For TiSn2Se4S2 (P3m1), a transverse strain of 0.53 % is wanted, within 0.05 %. The strain along [11-20] under uniaxial stress that gives it is found from PBE+D3(BJ) calculations in VASP 6.6.1. Only the settings -2, -1, +1 and +2 % are available for runs.

The first run is made at +2 %. It gives -0.55 %. The present value is too low. The side to search is set by a known relation: a crystal that is stretched in one direction usually shrinks across it. Accordingly -1 % is used. It yields 0.26 %. The last two runs are joined by a straight line. It meets the target at about -2.0 %. At -2 %, the nearest setting, 0.52 % is found. With this, the tolerance is met after three runs. No further runs are made.